The question addressed here is at which strain along [110] under uniaxial stress the uniaxial stress of BN (zinc blende) reaches -10.4 GPa, within 2.0 GPa, and it is answered by r2SCAN calculations in the unnamed code. Calculations are available only at -2.4, -1.2, +1.2 and +2.4 %, so the answer can be given only in terms of these settings.

At -2.4 %, the initial run produces -24.1 GPa. It is established that more stretching needs more tensile stress. As the value found up to this point is too low, the search continued at +1.2 %, where the calculation gave 10.7 GPa.

Drawing a straight line through the two most recent runs places the target at roughly -1.0 %, so the next run is made at the nearest available setting, -1.2 %, and gives -11.6 GPa. This falls within the tolerance around the target of -10.4 GPa, so the search closes after three runs.